## Biaxial strain in the (001) plane as a route to a target in-plane stress in YNi2B2C (I4/mmm)

To find the biaxial strain in the (001) plane that brings the in-plane stress of YNi2B2C (I4/mmm) to −3.0 GPa within 0.6 GPa, runs with vdW-DF-cx in SIESTA are made at several settings. Runs could be performed at -2, -1, +1 and +2 % and at no other settings.

At −2 %, the first run yields −6.9 GPa. The value so far was too low. Since more stretching needs more tensile stress, the next run moved to +1 %, which gave 3.2 GPa.

On a straight line through the two latest results, the target falls at about −0.8 %, and the run at −1 %, the nearest available setting, gives −3.2 GPa. The result falls within the tolerance, which concluded the search.